Screening single layers by their in-plane Young's modulus

This section shows how to search a set of 11 single layers for an in-plane Young's modulus of 116.8 N/m, within 2.0 N/m. The in-plane Young's modulus of each candidate is calculated in turn with PBE in VASP.

The table below lists the mean nearest-neighbour distance of each candidate, as known from earlier calculations.

| candidate | mean nearest-neighbour distance (Å) |
|---|---|
| GeSnSe4 | 2.63 |
| SiPbAs2 | 2.48 |
| BiI3 | 3.12 |
| FeI2 | 2.83 |
| CdBr2 | 2.82 |
| ZnCdBr4 | 2.69 |
| InBiTeSe2 | 2.87 |
| ZrHfSnS6 | 2.57 |
| ZrSn2S6 | 2.59 |
| CdSnTeSe | 2.72 |
| Mo3Se2S4 | 2.44 |

Within single layers, earlier results show that the in-plane Young's modulus is mostly lower when the mean nearest-neighbour distance is larger. This observation guides the choice that follows. Our starting candidate is CdSnTeSe, whose in-plane Young's modulus is found to be 16.0 N/m. Since the value is too low, the next candidate should have a smaller mean nearest-neighbour distance. We take Mo3Se2S4 (2.44 Å) and find 116.6 N/m. This is the crystal we were looking for, and the search ends here after two runs.